At which biaxial strain in the (001) plane the minimum direct gap of ZrTiO4 (I-4m2) comes to 2.555 eV, within 0.010 eV, is settled here by calculations with PBEsol in VASP. Only the settings -3, -2, -1 and 0 % were available for the runs.

At 0 %, the first run yields 2.517 eV. Because the opening run already used the outermost setting and came out too low, the search could move in one direction only. The next run used -1 %, with the result 2.587 eV. The search ends without a match. Between -1 % and 0 %, which are neighbours among the available settings, the result passes the target of 2.555 eV, yet both values stay outside the tolerance. Of the two, -1 % comes closest, at 2.587 eV, and linear interpolation places the target near -0.5 %.